We have 11 crystals of space group P3m1, and we want the one whose net spin moment per atom comes to 0.78 μB, give or take 0.05 μB. Each candidate gets its own LDA calculation in GPAW 26.7.0. The crystal structures were relaxed beforehand with PBE, and these calculations start from those structures.

Here is the density of states near the Fermi level for each candidate, known from earlier calculations:

| candidate | DOS within 0.2 eV of the Fermi level (states/eV per atom) |
|---|---|
| Co2NiIr | 1.38 |
| MnCoPd | 1.65 |
| CoRh | 1.35 |
| Co3Ir2Ru | 1.10 |
| CoCuSe2 | 0.97 |
| MnCuSe2 | 0.54 |
| MnCoNi | 1.81 |
| CoCu | 0.63 |
| FeCo2Ni | 0.97 |
| MnCoPt | 1.52 |
| GaCuO2 | 0.45 |

We can use a trend from earlier results: among crystals of space group P3m1, the density of states near the Fermi level and the net spin moment per atom mostly rise together. So when the net spin moment per atom should be larger, we pick a candidate whose density of states near the Fermi level is higher.

The first candidate is FeCo2Ni, which gives 1.55 μB. Too high. GaCuO2, whose density of states near the Fermi level is 0.45 states/eV per atom, is lower in density of states near the Fermi level and gives 0.00 μB. The linear estimate from the last two results is a density of states near the Fermi level of about 0.71 states/eV per atom. We take CoCu (0.63 states/eV per atom), the closest one left, and get 0.80 μB. This is the crystal we were looking for, so the search ends here.